Our aim is a uniaxial stress of 3.8 GPa for ScGaIn2O6 (R3), within 0.4 GPa, by choosing the strain along [1-100] under uniaxial stress. We find the right setting through SevenNet-l3i5+D3(BJ) calculations done with SevenNet. Keep in mind that runs are possible at -2, -1, +1 and +2 % and at no other settings.

At −2 %, the first calculation yields −3.9 GPa. The result is too low. Physics helps with the next choice here: more stretching needs more tensile stress. Following this, we move to +1 %, which gives 1.9 GPa. A straight line through the last two runs reaches the target at about +2.0 %. The nearest setting available is +2 %, which gives 3.7 GPa. Since this falls within the tolerance, the search ends after three runs.